For Al5InAs5P (Cm), the share of Al replaced by Ga giving a volume per atom of 24.062 Å³ within 0.010 Å³ is sought through PET-OMat-S calculations in UPET 0.3.1. The accessible settings are limited to 0, 40, 60, 80 and 100 %.

The first run, at 100 %, gives 24.245 Å³. An initial calculation at the limit of the range gave a value above the target. Only settings in one direction are therefore left, and 60 % follows with 24.120 Å³.

A straight line through the last two runs reaches the target near 41 %. The nearest available setting, 40 %, gives 24.062 Å³. The result agrees with the target of 24.062 Å³ within the tolerance, and the search is complete.